Screening crystals that contain palladium by transverse speed of sound

Problem: which of 12 crystals that contain palladium has a transverse speed of sound of 2.13 km/s, within 0.06 km/s? The transverse speed of sound is calculated with PBEsol in the unnamed code, one candidate at a time.

The table gives the known mean atomic mass of the candidates:

| candidate | structure | mean atomic mass (u) |
|---|---|---|
| PdRuSi2 | P4/mmm | 66 |
| Sr2ZrPdO6 | Fm-3m | 47 |
| Cd3Pd | Cu3Au type | 111 |
| PdTe2 | CdI2 type | 121 |
| Mn4Co3Pd | P4/mmm | 63 |
| TaPd8 | I4/mmm | 115 |
| Ti4Pd3PtGe4 | P-43m | 83 |
| InPd5 | R32 | 108 |
| CuPdO2 | R-3m | 50 |
| Ni5Cu4Pd3Sn4 | Pmmm | 84 |
| Zr3Al3PdRh2 | P-62m | 74 |
| Cu7Pd | Fm-3m | 69 |

To choose the next candidate, use the trend seen earlier for crystals that contain palladium: those with a higher mean atomic mass mostly have a lower transverse speed of sound. First comes Cd3Pd. Its transverse speed of sound is 1.70 km/s. Too low. Next is Ni5Cu4Pd3Sn4, chosen for its lower mean atomic mass of 84 u, and it gives 2.25 km/s. Since the value is too high, the search moves to a higher mean atomic mass. The choice is InPd5 (108 u), which gives 2.13 km/s. The search therefore ends here, after three runs, with the crystal that reaches 2.13 km/s.